Search over strain along [010] under uniaxial stress for a target volume per atom in MgCd2HgSe4 (Pmm2)

To find the strain along [010] under uniaxial stress at which the volume per atom of MgCd2HgSe4 (Pmm2) comes to 28.979 Å³ within 0.030 Å³, we ran PBE calculations in VASP. Runs were only possible at -3, -1.5, 0, +1.5 and +3 %.

At +3 %, the first calculation gave 29.542 Å³.

Because stretching a crystal usually gives it more volume and the last result was too high, the next setting followed directly: 0 %. Its run gave 29.285 Å³.

A linear estimate from the last two runs gave about −3.6 %. At −3 %, the nearest available setting, the result was 28.974 Å³.

The value was within the tolerance, so we stopped after three runs.